Pressure and the entropy at 298 K of Nb (bcc): locating a target value

Find the pressure for which the entropy at 298 K of Nb (bcc) equals 34.37 J/(K·mol of atoms), within 0.06 J/(K·mol of atoms). The calculations use PBEsol and run in Quantum ESPRESSO. The runs can be done at 0, 1.5, 3 and 6 GPa. No other settings are possible.

We start at 0 GPa. The result is 35.58 J/(K·mol of atoms). Since the first run sits at the end of the range and gives a value that is too high, only one direction is open. We try 1.5 GPa. This gives 35.25 J/(K·mol of atoms). Draw a straight line through the last two results. It meets the target near 5.5 GPa. We run at 6 GPa, the closest setting. The result is 34.37 J/(K·mol of atoms). The result lies within the tolerance. We are done after three runs.

The next table sums up every run described above. The order is the order of the runs.

```
pressure (GPa)  entropy at 298 K (J/(K·mol of atoms))
0                                               35.58
1.5                                             35.25
6                                               34.37
```